The task is to find the share of Si replaced by Ge at which HfTiMo2Si4 (Pmm2) has a lattice parameter c of 5.286 Å, to within 0.005 Å. The calculations use PET-OMAD-S in UPET 0.3.1. Only the settings 0, 6.25, 12.5 and 25 % are available for runs.

The first run, at 6.25 %, gives 5.273 Å.

The result falls short of the target. A second run at 12.5 % is needed to see the trend, and it yields 5.285 Å. This falls within the tolerance. The search is complete after two runs.